For ZrSiC2 (R3m), we look for the biaxial strain in the (0001) plane at which the band gap equals 1.046 eV within a tolerance of 0.009 eV. The answer is found by running LDA calculations in VASP 6.6.1 at several settings. The crystal structures used here had already been relaxed with PBEsol before these calculations were run. Calculations in this data set can be run only at 0, +1.2, +2.4 and +3.6 %, and no intermediate settings are available.

The search begins at 0 %, where the result is 0.922 eV. The search began at one end of the settings, where the result turned out too low. Only one direction was left open after that, and the following run, at +2.4 %, gave 1.042 eV. That result lies close enough to the target of 1.046 eV, and no further runs were needed.